## Searching crystals that contain oxygen for a crystal with a target effective electron mass

I wanted to find which of 17 crystals that contain oxygen has an effective electron mass of 0.35 mₑ, within 0.02 mₑ, calculating the effective electron mass for one candidate at a time with PBE+D3(BJ) in CP2K.

The band gap of each candidate is known from earlier calculations and is listed below.

| candidate | band gap (eV) |
|---|---|
| GaInCdO4 (R3m) | 0.59 |
| LiAsO2 (R-3m) | 1.08 |
| AlGa2InO6 (R3) | 2.42 |
| Li2CdGeO4 (C2/m) | 1.85 |
| BaCaMgTeO6 (F-43m) | 1.72 |
| BaSrMgTeO6 (F-43m) | 1.59 |
| ZnSO4 (F-43m) | 4.02 |
| LaIO (P4/nmm) | 3.68 |
| AgBiH4O4 (P2/m) | 0.85 |
| LiIO4 (I4_1/a) | 1.07 |
| ZnSn7O8 (Cm) | 0.72 |
| Ca4SbPO (I4mm) | 1.14 |
| K2ZnCdO3 (P2_1) | 1.02 |
| AlInCdO4 (R3m) | 0.96 |
| ZnO (rock salt) | 0.79 |
| SrSn2PbO6 (Pmm2) | 0.91 |
| Na3PN2O6 (Imm2) | 2.38 |

Earlier results for crystals that contain oxygen link the two properties: a larger band gap mostly means a larger effective electron mass. I pick the candidate accordingly.

I began with AlInCdO4, whose effective electron mass I calculated as 0.22 mₑ.

To bring the value up, I picked Ca4SbPO, with a larger band gap (1.14 eV), and got 0.23 mₑ.

Since the value falls short of the target, I took BaCaMgTeO6, whose band gap is larger at 1.72 eV. The result was 0.33 mₑ.

That matches the target of 0.35 mₑ within the tolerance, so this is the crystal I was after.